This page records a search for the biaxial strain in the (001) plane at which the mean nearest-neighbour distance of Nb (bcc) comes to 2.861 Å, with a tolerance of 0.001 Å. All runs use r2SCAN in VASP 6.6.1. The runs are restricted to 0, +0.8, +1.6 and +2.4 %. No other settings can be used.

The first run, at 0 %, gives 2.857 Å.

As stretching a crystal usually moves its atoms apart, and the result so far is too low, +0.8 % is tried next. It yields 2.864 Å. Since 0 % and +0.8 % are next to each other among the settings and the target of 2.861 Å lies between their results, there is nothing further to try. Neither is within the tolerance. The nearer result is 2.864 Å, for +0.8 %, and a straight line between the two reaches the target at about +0.46 %.